Finding the strain along [100] under uniaxial stress that gives Al6Sb5As (Pm) a chosen density

Let's find the strain along [100] under uniaxial stress at which the density of Al6Sb5As (Pm) hits 4.124 g/cm³, within 0.006 g/cm³. We use VASP with PBEsol for each run. Keep in mind that runs are possible only at -3, -1.5, 0, +1.5 and +3 %, and at no other setting.

At 0 %, our first calculation comes out at 4.151 g/cm³. The result is too high. It helps to recall that stretching a crystal usually lowers its density. Following that, we try +1.5 %, which gives 4.121 g/cm³. This is close enough to 4.124 g/cm³, and we can stop after two runs. For the record, an interpolation between runs puts exactly 4.124 g/cm³ at roughly +1.35 %.